## Finding a crystal with a target ionisation energy among films that contain indium

Which of 13 films that contain indium reaches an ionisation energy of 5.10 eV within 0.04 eV? I address this with PBEsol calculations in GPAW, one candidate after another.

The table gives the band gap of every candidate, as obtained in earlier calculations.

\begin{tabular}{lrrr}
\hline
candidate & crystal structure & film & band gap (eV) \\
\hline
Al2InSbAs2(010) & Imm2 & 8.5 Å & 0.5 \\
InTe(010) & C2/m & 4.5 Å & 0.8 \\
Al3InN4(11-20) & P3m1 & 6.4 Å & 1.5 \\
Ga2InAs3(100) & Imm2 & 4.1 Å & 1.5 \\
AlIn2AsP2(11-20) & P3m1 & 8.2 Å & 1.2 \\
Al5InAs6(010) & Cm & 12.2 Å & 0.9 \\
GaInAs2(11-20) & R3m & 4.2 Å & 1.6 \\
Al2In3SbP4(010) & Cm & 4.1 Å & 1.6 \\
In3Sb2P(010) & Imm2 & 20.1 Å & 0.2 \\
In3SbAs2(11-20) & P3m1 & 8.8 Å & 0.8 \\
In3SbP2(010) & Imm2 & 19.4 Å & 0.3 \\
Cs2InAgF6(110) & Fm-3m & 9.6 Å & 2.1 \\
Al3In3SbAs3P2(10-10) & P31m & 12.4 Å & 1.1 \\
\hline
\end{tabular}

For films that contain indium, earlier results indicate that the ionisation energy is mostly higher where the band gap is larger. This guides my choice.

I begin with In3SbP2(010) and find an ionisation energy of 4.60 eV. With the result below the target, I move to Al5InAs6(010), whose band gap of 0.9 eV is larger. The calculation gives 5.29 eV. With the result above the target, I move to Al2InSbAs2(010), whose band gap of 0.5 eV is smaller. The calculation gives 4.72 eV. Since the value is too low, the next candidate should have a larger band gap. I take InTe(010) (0.8 eV), which yields 5.13 eV. This crystal matches the target of 5.10 eV within the tolerance, so it is the one I was looking for. The search took four runs.